Which of the crystals of space group I4/mmm reaches a wanted density

Among 12 crystals of space group I4/mmm, I search for a density of 8.693 g/cm³ within 0.500 g/cm³, using LDA in SIESTA 5.4.2 for one candidate after another. For all candidates, the mean atomic mass is known in advance:

| candidate | mean atomic mass (u) |
|---|---|
| W4N3 | 111.1 |
| Li2PdH4 | 17.8 |
| Au2SeO2 | 101.0 |
| HfNb2O6 | 51.1 |
| Sr2ZnN2 | 53.7 |
| Cu2Pd | 77.8 |
| BaPt2B2 | 109.8 |
| Pt3Mo | 170.3 |
| FeP | 43.4 |
| AlIn3 | 92.9 |
| Hf2Ru3N5 | 73.0 |
| FeN | 34.9 |

For crystals of space group I4/mmm, a higher mean atomic mass has mostly gone with a higher density in earlier results, and this guided my choice.

I start with Au2SeO2, whose density comes out at 11.781 g/cm³. To bring the value down, I pick Cu2Pd, with a lower mean atomic mass (77.8 u), and get 10.790 g/cm³. The last two results, joined by a straight line, suggest a mean atomic mass of about 28.7 u. I take FeN (34.9 u) as the nearest candidate left and get 7.406 g/cm³. From a straight line through the last two points, the target should lie at a mean atomic mass of about 51.2 u. Among the remaining crystals, HfNb2O6 at 51.1 u is closest. It gives 8.418 g/cm³. So this crystal is the one I was looking for, found after four runs.